The task is to find the share of Hf replaced by In at which HfN (rock salt) has a density of 8.524 g/cm³, within 0.300 g/cm³, using PBEsol calculations in GPAW 26.7.0. Runs are possible at 0, 33.3, 66.7 and 100 %, and at no other settings.

A first calculation is made at 66.7 %. It returns 9.619 g/cm³.

This lies above the target. A second run at 33.3 % is needed to find the direction, and it gives 11.926 g/cm³.

Wrong direction, then. Trying 100 %, on the other side, gives 8.561 g/cm³.

That is within the tolerance, so the search ends after three runs.